In this exercise, the maximum zone-centre phonon frequency without LO shift of 14 crystals that contain gold is calculated one candidate at a time, using PBE in VASP, until one comes within 10.0 cm⁻¹ of 327.5 cm⁻¹. Earlier calculations have already provided the mean nearest-neighbour distance for all the candidates, which are listed here.

| candidate | mean nearest-neighbour distance (Å) |
|---|---|
| AlAuO2 (P6_3/mmc) | 1.989 |
| NaAuBrCl (R3m) | 2.659 |
| Mg2InAu (Pmm2) | 2.918 |
| AlAu (R-3m) | 2.709 |
| CsAu3AsCl (P3m1) | 2.665 |
| YTl2AuCl6 (Fm-3m) | 2.867 |
| MgAlAu (half-Heusler) | 2.701 |
| YAlAu (half-Heusler) | 2.860 |
| InAu2 (P6_3/mmc) | 2.834 |
| SrAuAs (P6_3/mmc) | 2.870 |
| ScAuTe2 (R3m) | 2.772 |
| AgAu (P4/mmm) | 2.910 |
| LiAuCl2 (P3m1) | 2.379 |
| LiAu2 (CdI2 type) | 2.699 |

Among crystals that contain gold, a larger mean nearest-neighbour distance has mostly gone with a lower maximum zone-centre phonon frequency without LO shift in earlier results. This helps us decide which candidate to try. For YAlAu, the first candidate, the calculated maximum zone-centre phonon frequency without LO shift is 201.6 cm⁻¹. The value lies below the target, and the next choice is therefore NaAuBrCl, with a smaller mean nearest-neighbour distance of 2.659 Å. Its result is 214.0 cm⁻¹. To bring the value up, we pick a crystal with a smaller mean nearest-neighbour distance: LiAuCl2, at 2.379 Å. This gives 333.0 cm⁻¹. That is within the tolerance, so the search ends here after three runs.